The question addressed was which of 16 crystals that contain fluorine attains a minimum direct gap of 6.55 eV, within 0.30 eV. The minimum direct gap was calculated successively for single candidates, using SCAN with VASP. Structural relaxation had been performed with r2SCAN before the calculations reported here.

The table below gives the previously known mean atomic mass of each candidate.

| candidate | mean atomic mass (u) |
|---|---|
| Cs2PdF6 (Fm-3m) | 54 |
| Cs3HF2 (Immm) | 73 |
| K2SeOF4 (Cmcm) | 31 |
| K2TeOF4 (Cmcm) | 37 |
| MgAl2N2F2 (F-43m) | 21 |
| Li2GeF6 (P321) | 22 |
| BaScGeF (P4/nmm) | 68 |
| K2WOF4 (Cmcm) | 44 |
| BeF2 (P6_222) | 16 |
| K2SnF6 (Fm-3m) | 35 |
| Zn2SnF6 (P-62m) | 40 |
| Tl3GeF7 (P4/mbm) | 74 |
| Sn2OF5 (C2/m) | 44 |
| LiAsF6 (R-3) | 24 |
| CaCdBiF (P4/nmm) | 95 |
| SnPbF4 (C222_1) | 67 |

Since, for crystals that contain fluorine, a higher mean atomic mass has mostly been accompanied by a smaller minimum direct gap in earlier results, candidates are chosen with this in view.

BaScGeF was calculated first, yielding a minimum direct gap of 0.90 eV.

A result below the target was obtained, so BeF2 was selected, having a lower mean atomic mass of 16 u. The calculation gave 8.93 eV.

A linear estimate from the last two results indicated a mean atomic mass of about 31 u. The nearest remaining candidate, K2SeOF4 (31 u), yielded 5.59 eV.

Drawing a straight line through the previous two results pointed to a mean atomic mass of about 27 u. Among those left, LiAsF6 (24 u) was closest. Its result was 6.43 eV.

LiAsF6 gives 6.43 eV and thereby meets the target. The search was ended after four runs.